### Finding a crystal of a chosen elastic constant C11 among crystals of four elements

A search is made among 9 crystals of four elements for an elastic constant C11 of 238.3 GPa, within 8.0 GPa. One candidate at a time is calculated, with MACE-MPA-0 in MACE 0.3.16.

Values of volume per atom from earlier calculations are given for each candidate in the table below.

```
candidate   structure  volume per atom (Å³)
FeCo2Ni4Pd      P-4m2                11.714
HfSnPb2O6      P4/mmm                14.149
CaGe2PbO6       Fm-3m                11.519
MgZnGe2Sb4        I-4                30.823
GaCu2BS4        I-42m                16.597
Al3Ga2InN6       P31m                11.816
AlGaIn2Sb4       P3m1                32.843
LiGdSO         P4/nmm                16.391
HfCdB2O6          R-3                11.217
```

Among crystals of four elements, a larger volume per atom has mostly gone with a lower elastic constant C11 in earlier results. The choice is guided by this.

For HfSnPb2O6, taken first, the elastic constant C11 is 265.8 GPa.

To bring the result down, GaCu2BS4 is calculated next, with a larger volume per atom of 16.597 Å³. It gives 116.3 GPa.

A straight line through the last two points meets the target at a volume per atom of about 14.599 Å³. LiGdSO is taken as nearest, at 16.391 Å³, and gives 174.9 GPa.

No crystal was found after three runs. A volume per atom between 14.149 Å³ and 16.391 Å³ is indicated by the results and by the rule that guided the search. No untried candidate lies in this interval. The nearest value obtained was 265.8 GPa, for HfSnPb2O6.